### Tuning the mean nearest-neighbour distance of Ta2SO4 (C2/m) by pressure

This search concerns Ta2SO4 (C2/m): which pressure gives a mean nearest-neighbour distance of 1.9663 Å, within 0.0010 Å? Each run is a SevenNet-0 calculation in SevenNet 0.13.0. We can only run the calculations at 0, 1.5, 3 and 6 GPa.

First setting: 0 GPa. Result: 1.9826 Å.

The value so far is too high. Since pressure usually brings the atoms closer together, we move to 3 GPa, which gives 1.9668 Å. The value lies within the tolerance of the target, so no further runs are needed.